The target is a change in volume per atom of 4.14 %, within 0.20 %. The candidates are 10 antimony-doped crystals. They are calculated one after the other with PBEsol in the unnamed plane-wave code. We start from earlier calculations of the distance to the site's neighbours. The table gives it for every candidate.

```
candidate   crystal structure                      defect  mean distance to neighbours (Å)
MgHg3Te4                I-42m  Sb-doped, cell of 32 atoms                            2.736
Cd2SiGeO6                  R3  Sb-doped, cell of 40 atoms                            2.021
MgZnSi2O6                  R3  Sb-doped, cell of 40 atoms                            2.079
KMgScN2                 P-4m2  Sb-doped, cell of 40 atoms                            2.242
Cd3Hg2SeS4              I-4m2  Sb-doped, cell of 30 atoms                            2.649
Ca2SiO4                I4/mmm  Sb-doped, cell of 35 atoms                            2.035
Si2GeSn                 P-6m2  Sb-doped, cell of 32 atoms                            2.619
BeO                  P4_2/mnm  Sb-doped, cell of 64 atoms                            2.186
Hf2Ge                  I4/mcm  Sb-doped, cell of 24 atoms                            2.844
SiSn2Pb                P2_1/m  Sb-doped, cell of 32 atoms                            2.823
```

The choice is guided by earlier results. For antimony-doped crystals, a larger distance to the site's neighbours mostly means a smaller change in volume per atom.

First comes Sb-doped MgHg3Te4. The calculated change in volume per atom is −0.39 %.

This is too low. The next candidate should have a smaller distance to the site's neighbours. Sb-doped MgZnSi2O6, at 2.079 Å, gives 4.61 %.

The last two results, joined by a straight line, suggest a distance to the site's neighbours of about 2.141 Å. Next is Sb-doped BeO, whose distance to the site's neighbours of 2.186 Å comes nearest. It gives 4.45 %.

Too high. Next comes Sb-doped KMgScN2, whose distance to the site's neighbours is larger at 2.242 Å. Its result is 4.22 %.

Its result meets the target of 4.14 %. This crystal is the answer.